The aim was to find the biaxial strain in the (001) plane at which the volume per atom of Sc5In2N7 (C2/m) reached 11.578 Å³ within 0.020 Å³. This was determined from PET-OMat-S calculations in UPET. The grid of settings comprised -2.25, -1.5, -0.75 and 0 % only.

The initial setting was 0 %, giving 11.956 Å³. Because stretching a crystal usually gives it more volume, and the result up to that point was too high, -1.5 % was chosen next. It gave 11.701 Å³. From the last two points, a linear estimate put the target at roughly -2.22 %. The closest setting, -2.25 %, was used next and gave 11.578 Å³. This was within the tolerance, and the search ended.